At which biaxial strain in the (100) plane does the density of Co2NiPt (Amm2) reach 13.716 g/cm³, within 0.040 g/cm³? Calculations with EAM in LAMMPS answer this. Calculations can be done for -4.5, -3, -1.5 and 0 % and for no other setting.

The search begins with a run at 0 %, which gives 13.265 g/cm³. So far the result is too low. Since stretching a crystal usually lowers its density, the next run uses -1.5 %. The result is 13.494 g/cm³.

A straight line through the two latest points suggests -3.0 %. Running at -3 %, as close as the settings allow, gives 13.736 g/cm³. The tolerance is met, so the search ends. It took three runs in total.